The goal is an elastic constant C33 of 509.9 GPa, within 10.0 GPa. The candidates are 10 crystals that contain titanium. We calculate them one after the other with PET-OMat-S, using UPET 0.3.1. For each candidate, the formation energy is known from earlier work. Here are the values.

```
candidate,structure,formation energy (eV/atom)
Ti2VCN2,P-3m1,-1.24
LaTiPb4,P6/mmm,0.01
HfTi5Ga4,P4/m,-0.41
ZrHf2TiN4,I4/mmm,-1.78
Ti4AlInC2,P-6m2,-0.72
TiTaAlRu,P4mm,-0.33
Ti2VMn4W,R-3m,-0.30
TiAlNiCu,P4mm,-0.36
Ti2Nb2Cu5Ag,P4mm,0.04
TiTa2Ru3,P4/mmm,-0.45
```

This rule holds for crystals that contain titanium in earlier results: if the formation energy is higher, the elastic constant C33 is mostly lower. It guides the search.

1. Candidate 1 is Ti4AlInC2. We get an elastic constant C33 of 263.4 GPa.
2. This falls short. We try ZrHf2TiN4, with a lower formation energy of −1.78 eV/atom. It gives 512.2 GPa.

The search ends here, after two runs. This is the crystal we looked for.